Which pressure gives SiS2 (Ibam) the right band gap

So, for SiS2 (Ibam): which pressure brings its band gap to 2.088 eV, to within 0.030 eV? We'll work it out with revPBE+D3(BJ), using CP2K 2026.2. All structures had already been relaxed with PBE+D3(BJ) before these calculations. Keep in mind that the choices are 0, 2, 4 and 8 GPa. We can't do a run at any other setting.

First try: 0 GPa, which gives 2.668 eV. Too high on the first try, and that was at the end of the range, so there is nothing further in that direction. We go to 4 GPa, which comes out at 2.211 eV. That moved us toward the target but not all the way, so we push on to 8 GPa. It gives 2.097 eV. This result meets the target within the tolerance, and with three runs made, we're finished.